# Locating a target volume per atom within a set of crystals that contain sulfur

The aim was to identify, among 13 crystals that contain sulfur, a crystal whose volume per atom is 14.16 Å³ to within 0.60 Å³, with each candidate calculated in turn by PBE in VASP. The mean atomic mass of each candidate, which was already known, is listed in the following table.

```
candidate  structure  mean atomic mass (u)
SbS5            R-3m                  47.0
Sn3TeS2       P6/mmm                  91.3
Co2S          P6/mmm                  50.0
Ho4S           Im-3m                 138.4
ZnS7           F-43m                  36.2
CrB3S2      P6_3/mmc                  24.8
BeS3           Pm-3n                  26.3
Zn4S          P4/mmm                  58.7
Mg2BeS3         Cmmm                  25.6
Ga4SeS3         P3m1                  56.8
BeTeS4        I4/mmm                  44.1
BeS        CsCl type                  20.5
Ga2PdS2         R-3m                  62.0
```

For crystals that contain sulfur, earlier results indicate that the volume per atom is mostly larger where the mean atomic mass is higher. We use this to guide the choice.

For the first candidate, Ho4S, the calculation gives 28.38 Å³. Being too high, this led us to a candidate with a lower mean atomic mass, namely Ga2PdS2 (62.0 u), for which the calculation gives 21.95 Å³. As the result is too high, BeS was taken next because of its lower mean atomic mass, 20.5 u, and it gives 12.16 Å³. On a linear estimate, the target should be met at a mean atomic mass near 29.0 u. BeS3, with a mean atomic mass of 26.3 u, is the nearest of the remaining crystals and gives 14.57 Å³. This crystal is therefore the one that was looked for, and the search ends after four runs.